## Searching crystals of space group P-43m that contain nitrogen for a target bulk modulus

The aim is to find, among 12 crystals of space group P-43m that contain nitrogen, a crystal whose bulk modulus comes to 111.89 GPa within 9.00 GPa. The bulk modulus of one candidate at a time is calculated with PBEsol in VASP.

The table below shows the formation energy of every candidate, as known from earlier calculations.

```
candidate  formation energy (eV/atom)
In4PN3                         0.0570
In4P3N                        -0.0634
GaIn3N4                       -0.1416
B4PN3                         -0.6646
LuSc3N4                       -1.6931
In4AsN3                        0.1099
GaB3N4                        -0.8691
Ga3AlN4                       -0.8389
Ga3InN4                       -0.4294
Ga4P3N                        -0.3068
AlB3N4                        -1.1161
Mg4HfN4                       -0.8451
```

Earlier results for crystals of space group P-43m that contain nitrogen show that those with a higher formation energy mostly have a lower bulk modulus, and this guided the choice of candidates.

For Mg4HfN4, the first crystal tried, the result is 137.34 GPa. Being above the target, this calls for a higher formation energy. The next candidate is therefore B4PN3, whose formation energy of -0.6646 eV/atom leads to 289.71 GPa. Contrary to the rule of thumb, B4PN3 took the value further from the target. The formation energy evidently does not decide the outcome by itself, and the search goes on. Being above the target, this calls for a higher formation energy. The next candidate is therefore In4AsN3, whose formation energy of 0.1099 eV/atom leads to 103.74 GPa. This crystal is the one that was looked for, and the search stopped here.